There are 12 crystals that contain sulfur to choose from. The target is a band gap of 1.067 eV, with a tolerance of 0.060 eV. The candidates are calculated one after another with TASK in GPAW 26.7.0. A relaxation with r2SCAN+D3(BJ) was done first. The calculations here use the resulting structures.

The table below shows the known mean atomic mass of each candidate.

| candidate | structure | mean atomic mass (u) |
|---|---|---|
| GeS2 | P4_2/nmc | 45.58 |
| WSeS | P-3m1 | 98.29 |
| WSeS | P3m1 | 98.29 |
| Zr2TeSeS2 | Pm | 75.52 |
| PtSnS4 | P2/m | 73.67 |
| Zr2HfS6 | P-31m | 61.48 |
| Ti2Sn3Se5S5 | Cm | 67.13 |
| PtS2 | CdI2 type | 86.40 |
| HfS2 | CdI2 type | 80.87 |
| PtSn3S8 | P-3m1 | 67.31 |
| ZrS2 | CdI2 type | 51.78 |
| Sb4Te4SeS | P2/m | 110.85 |

Earlier results for crystals that contain sulfur show a trend. Those with a higher mean atomic mass mostly have a smaller band gap. We use this to guide the choice.

First, HfS2 is calculated. The result is 1.871 eV.

This result is too high. So the next candidate should have a higher mean atomic mass. I chose Sb4Te4SeS, with a mean atomic mass of 110.85 u. It gives 0.589 eV.

This is too low. The next choice is PtS2, which has a lower mean atomic mass of 86.40 u. Its result is 0.930 eV.

After three runs, no matching crystal was found. The search rule and the earlier results set the expected mean atomic mass between 80.87 u and 86.40 u. However, no untried candidate has a mean atomic mass in this interval. The nearest result belongs to PtS2, with a value of 0.930 eV.